At which pressure does the lattice parameter a of Ru2SnPbO6 (P4/mmm) come to 3.872 Å, within 0.003 Å? This is answered by PBEsol calculations carried out in the unnamed code. Only 0, 2.5, 5, 7.5 and 10 GPa are supported as settings for new runs.

A first run is made at 0 GPa, giving 3.923 Å.
It is known that pressure usually shortens the lattice parameters. With the current value too high, 2.5 GPa was therefore chosen next, and 3.907 Å was obtained.
A linear estimate from the last two runs puts the target near 8.0 GPa. At 7.5 GPa, the closest setting available, 3.877 Å is obtained.
Continuing in the same direction, a run at 10 GPa gives 3.864 Å.
The target of 3.872 Å is bracketed by the adjacent settings 7.5 GPa and 10 GPa, neither of which is close enough. The best available result is therefore 3.877 Å, from 7.5 GPa. A straight line between the two results reaches 3.872 Å at approximately 8.5 GPa.